Among 14 crystals of space group Cm, we look for one with a formation energy of -0.437 eV/atom within 0.100 eV/atom. The formation energy is calculated for one candidate at a time with PBE in the unnamed plane-wave code.

Earlier calculations provide the mean nearest-neighbour distance for every candidate. The following table collects these values.

| candidate | mean nearest-neighbour distance (Å) |
|---|---|
| Zn6Al3GaO12 | 1.949 |
| MgHfO3 | 2.053 |
| Si5GePb2 | 2.490 |
| Al4In2As5P | 2.470 |
| AlGa2InSb4 | 2.709 |
| YScGa2N4 | 2.116 |
| Cs2SnI3BrCl2 | 2.985 |
| Al5InAs5P | 2.454 |
| LaScTa2S8 | 2.416 |
| SiGe3Sn4 | 2.609 |
| Hf5Nb | 3.071 |
| LaScTa2O8 | 1.991 |
| Si5Sn2Pb | 2.509 |
| SiGe2Pb | 2.516 |

Earlier results for crystals of space group Cm show that those with a larger mean nearest-neighbour distance mostly have a higher formation energy. This guides the choice among the candidates.

Starting with YScGa2N4, the result is -0.801 eV/atom. The value lies below the target. The next choice is LaScTa2S8, with a larger mean nearest-neighbour distance of 2.416 Å. It gives -1.258 eV/atom. The rule of thumb fails for LaScTa2S8, whose result moved away from the target. The mean nearest-neighbour distance does not account for everything. Since the value is too low, SiGe3Sn4 is taken next for its larger mean nearest-neighbour distance of 2.609 Å. The result is 0.150 eV/atom. A linear estimate from the last two results places the target near a mean nearest-neighbour distance of 2.529 Å. The closest remaining candidate is SiGe2Pb, at 2.516 Å, which gives 0.193 eV/atom. Against expectation, the result for SiGe2Pb is further from the target. The mean nearest-neighbour distance gives only a rough guide. Since the value is too high, Al5InAs5P is taken next for its smaller mean nearest-neighbour distance of 2.454 Å. The result is -0.459 eV/atom. The result agrees with the target of -0.437 eV/atom within the tolerance. This crystal is the one looked for.